Which of 12 crystals that contain oxygen has a minimum direct gap of 1.701 eV, within 0.080 eV? I calculate the minimum direct gap one candidate at a time with TASK in GPAW 26.7.0. The crystal structures were relaxed beforehand with rev-vdW-DF2. Below, I list the known mean atomic mass of every candidate.

| candidate | structure | mean atomic mass (u) |
|---|---|---|
| Bi2TeO2 | R3m | 115.5 |
| GeSnO2 | Cm | 55.8 |
| WMo3O8 | P-6m2 | 50.0 |
| Y2Ge2O5 | P-3m1 | 44.8 |
| SrSnO2 | P4mm | 59.6 |
| Sb2TeO2 | R3m | 80.6 |
| SnPbO2 | P4mm | 89.5 |
| BaSnO2 | P4mm | 72.0 |
| GeSnO2 | Cmc2_1 | 55.8 |
| As2TeO2 | R3m | 61.9 |
| MgSnO2 | P4mm | 43.8 |
| ZnGeO2 | Cmc2_1 | 42.5 |

Guide for the choice: in earlier results for crystals that contain oxygen, crystals with a higher mean atomic mass have mostly had a smaller minimum direct gap. The search begins with Sb2TeO2, with a minimum direct gap of 1.351 eV. Since the value falls short, I move to a lower mean atomic mass and choose BaSnO2 (72.0 u). The result is 1.740 eV. This crystal meets the target, which ends the search after two runs.